Pressure required for a given mean nearest-neighbour distance of NbN (NiAs type)

The question is which pressure brings the mean nearest-neighbour distance of NbN (NiAs type) to 2.178 Å, within 0.002 Å. It is answered by PET-OMAD-S calculations carried out with UPET 0.3.1. Runs are available at 0, 5, 10, 15 and 20 GPa and at no intermediate or further settings.

The first run, at 15 GPa, gives 2.161 Å.

Because pressure usually brings the atoms closer together, a value that is too low indicates which side to search. The next setting was 5 GPa, and the result was 2.183 Å.

The results at 5 GPa and 15 GPa enclose the target. A run at 10 GPa, which lies between these settings, gives 2.171 Å.

The search ends without a setting that fits. Between 5 GPa and 10 GPa, two neighbouring settings, the result passes 2.178 Å, yet neither is close enough. The best is 5 GPa at 2.183 Å. Interpolating linearly gives about 7.1 GPa for the target.